### Finding the strain along [1-100] under uniaxial stress at which SrZrPd2Bi2 (R3m) reaches a target transverse strain

To find the strain along [1-100] under uniaxial stress that gives SrZrPd2Bi2 (R3m) a transverse strain of 0.39 % (within 0.04 %), I ran a series of PBEsol calculations in GPAW. Of all the settings one might want, only -1, -0.5, +0.5 and +1 % can actually be computed.

The first run, at −0.5 %, gives 0.18 %.

The value so far is too low. Since a crystal that is stretched in one direction usually shrinks across it, the next setting to try is −1 %, which gives 0.38 %. That falls within the tolerance around the target, which ends the search.